Which of the 12 crystals of three elements reaches a density of 5.7 g/cm³, within 0.2 g/cm³? To answer this, PET-MAD-S 1.6+D3(BJ) calculations in UPET are run for one candidate at a time. The table below lists the mean atomic mass, already known, for each candidate.

| candidate | structure | mean atomic mass (u) |
|---|---|---|
| BiTeBr | P6_3mc | 138.8 |
| ScAlN2 | P3m1 | 25.0 |
| ScAlN2 | I-42d | 25.0 |
| Al3AsP2 | Cm | 36.3 |
| Zn5Te3Se2 | R3m | 86.8 |
| GaAlAs2 | P-4m2 | 61.6 |
| Hf2Se3S | P3m1 | 104.3 |
| InAgSe2 | I-42d | 95.2 |
| HfSiO4 | I-4m2 | 45.1 |
| AlInP2 | R3m | 50.9 |
| CaCO3 | R-3c | 20.0 |
| Cs2PbCl6 | Fm-3m | 76.2 |

Guiding the choice is a trend seen in earlier results for crystals of three elements, where a higher mean atomic mass mostly goes with a higher density.

Starting with Hf2Se3S, the calculation gives 7.1 g/cm³.

This is too high, so a crystal with a lower mean atomic mass is next: Cs2PbCl6, with 76.2 u. It gives 4.0 g/cm³.

The last two results, joined by a straight line, point to a mean atomic mass near 91.6 u. Next is InAgSe2, whose mean atomic mass of 95.2 u is closest, and it gives 5.7 g/cm³.

Here the search stops, since this crystal meets the target within the tolerance.